Selecting one of the crystals of four elements by its density

Which of 11 crystals of four elements has a density of 6.20 g/cm³, within 0.08 g/cm³? To answer this, we calculate the density of one candidate after another with LDA in CP2K 2026.2. The mean atomic mass of each candidate is already known and is listed below.

```
candidate   structure  mean atomic mass (u)
YSbTeSe           R3m                104.31
Al4GaInN6          Cm                 31.38
KLaTi2O6       P4/mmm                 36.97
YAlIn2N4           P1                 50.19
ScGaInN3           Cm                 45.25
Ge2SnTe2Se       P3m1                 99.69
MgNiPI           Pmm2                 60.22
ScSbTe2Se      P2_1/m                100.18
Sc2Al3BN6        P3m1                 22.14
MgZnCd2Te4         Pm                103.11
CoNiPI           P3m1                 68.88
```

Since earlier results for crystals of four elements show that a higher mean atomic mass mostly accompanies a higher density, we let the mean atomic mass guide the choice.

1. For ScSbTe2Se, the first candidate, the density is found to be 5.85 g/cm³.
2. The result falls short of the target. We therefore turn to YSbTeSe, whose mean atomic mass is higher at 104.31 u, and obtain 6.18 g/cm³.

This crystal is therefore the one sought, and the search ends here.